The mean nearest-neighbour distance of ZnCd4Se2S3 (R3m) is to reach 2.5192 Å, within 0.0007 Å, by a suitable choice of biaxial strain in the (0001) plane. Calculations with Stillinger-Weber in LAMMPS find it. The search is restricted to 0, +0.8, +1.6 and +2.4 %, since no other settings can be run.

Start at 0 %: the result is 2.5146 Å. So far the result is too low, and stretching a crystal usually moves its atoms apart. This points to +1.6 %, which gives 2.5238 Å. A straight line through the last two runs reaches the target at about +0.80 %. The nearest available setting is +0.8 %, which gives 2.5197 Å. Close enough to 2.5192 Å, within the tolerance. Done.